**Adjusting biaxial strain in the (001) plane to reach a target minimum direct gap in Al4As3P (Pmm2)**

At which biaxial strain in the (001) plane does the minimum direct gap of Al4As3P (Pmm2) reach 1.928 eV, within 0.020 eV? We answer this with calculations using HSE06@PBE in GPAW 26.7.0. The structures used here are not relaxed with the same method. They were relaxed earlier with PBEsol. Runs can be done at 0, +1, +2 and +3 %, and at no other setting.

Run 1 is at 0 % and gives 2.080 eV. The result of the first run, made at the edge of the range of settings, was above the target. This leaves settings on one side only. Of these, +1 % is run next, with the result 1.996 eV. A linear estimate from the last two runs puts the target near +1.8 %. We use the closest available setting, +2 %. It gives 1.883 eV. Settings +1 % and +2 % bracket the target of 1.928 eV, yet both results lie outside the tolerance, and no setting exists between them. The best available result is therefore 1.883 eV, obtained with +2 %. Drawing a straight line between the two results gives about +1.6 % as the point where the target would be reached.